My aim was a crystal with a band gap of 0.74 eV, within 0.05 eV, chosen from 12 crystals that contain indium. I calculated each candidate's band gap in turn with PBEsol+D3(BJ) in SIESTA. The geometries were relaxed beforehand, using PBEsol.

The mean atomic mass is already known for all candidates, as listed here:

| candidate | structure | mean atomic mass (u) |
|---|---|---|
| AlIn4P5 | Cm | 64.1 |
| AlGaIn2N4 | Cm | 47.8 |
| Ga2InP3 | P3m1 | 57.9 |
| Ga4InSb4P | Cm | 91.2 |
| InAlN2 | P3m1 | 42.5 |
| AlGaInAs3 | P1 | 72.7 |
| InAlN2 | I-42d | 42.5 |
| AlGaIn2N4 | P1 | 47.8 |
| InSb | wurtzite | 118.3 |
| GaIn3O6 | R3 | 51.0 |
| Ga2InSb2P | I-4m2 | 88.1 |
| GaInSb2 | P3m1 | 107.0 |

Among crystals that contain indium, earlier results suggest that a higher mean atomic mass mostly goes with a smaller band gap. That gave me a way to choose.

1. First up is GaIn3O6, with a band gap of 1.29 eV.
2. That is too high, so next comes a crystal with a higher mean atomic mass: AlGaInAs3, with 72.7 u. It gives 0.71 eV.

This crystal fits the target of 0.74 eV, and I stopped there after two runs.